Target: a maximum zone-centre phonon frequency without LO shift of 635.91 cm⁻¹, within 10.00 cm⁻¹. Candidates: 12 crystals of space group P3m1 that contain nitrogen. I calculate them one by one with PET-MAD-S 1.6, in UPET. Earlier calculations give the mean nearest-neighbour distance of each candidate:

\begin{tabular}{lr}
\hline
candidate & mean nearest-neighbour distance (Å) \\
\hline
Li2CuN & 1.9929 \\
Al2Ga3InN6 & 1.9365 \\
HfCuN2 & 1.9934 \\
ScAl5N6 & 1.9070 \\
W2MoN3 & 1.9729 \\
YAl2Ga3N6 & 1.9466 \\
Hf3Mo3C2N4 & 2.2223 \\
AlGa3In2N6 & 1.9586 \\
GaAs3N4 & 1.9275 \\
Ta2Nb2CN3 & 2.2218 \\
ScAl3B2N6 & 1.7446 \\
YScAlN3 & 2.2168 \\
\hline
\end{tabular}

I rely on a trend seen in earlier results for crystals of space group P3m1 that contain nitrogen: a larger mean nearest-neighbour distance usually means a lower maximum zone-centre phonon frequency without LO shift.

The first calculation, for GaAs3N4, gives 871.81 cm⁻¹. That is above the target. Next is YScAlN3, with a larger mean nearest-neighbour distance of 2.2168 Å. Result: 705.80 cm⁻¹. The result is above the target, so the next pick has a larger mean nearest-neighbour distance. That is Hf3Mo3C2N4, with 2.2223 Å, and it gives 609.03 cm⁻¹. Below target. The next choice is Ta2Nb2CN3, with a smaller mean nearest-neighbour distance of 2.2218 Å, giving 661.89 cm⁻¹. The search did not find the crystal. I expect its mean nearest-neighbour distance to be between 2.2218 Å and 2.2223 Å, given the results so far and the rule that guided the search. No untried candidate lies in that window. The nearest was Ta2Nb2CN3, at 661.89 cm⁻¹.